Using VASP 6.6.1 with r2SCAN, we look for the thickness of a film with (001) faces at which the density of states near the Fermi level of TiSi2 (Cmcm) comes to 0.295 states/eV per atom, to within 0.020 states/eV per atom. Before the calculations, each structure was relaxed with LDA. Sampling is restricted to 3.5, 5.3, 7.1 and 8.8 Å, with nothing in between.

The search begins at 7.1 Å, with a result of 0.412 states/eV per atom. That is too high, and one run does not show which way to go, so a second run follows at 3.5 Å. It gives 0.622 states/eV per atom. On the other side, at 8.8 Å, the value is 0.303 states/eV per atom, after the last step went the wrong way. The target of 0.295 states/eV per atom is met within the tolerance, and the search is complete after three runs.